Using PBEsol in CP2K, we looked for the pressure at which the volume per atom of Ta2Nb3N5 (R-3m) equals 10.33 Å³ to within 0.03 Å³. The calculations can only be carried out at 0, 5, 10 and 20 GPa, so the answer has to come from among these settings.

The first run, at 10 GPa, gives 10.20 Å³.

Our current value is too low. Physics points the way here: pressure lowers the volume per atom. Following that, we moved to 5 GPa and obtained 10.34 Å³.

The result is within the tolerance, which completes the search after two runs.

Between the runs, the value of 10.33 Å³ would be hit exactly at around 5.36 GPa.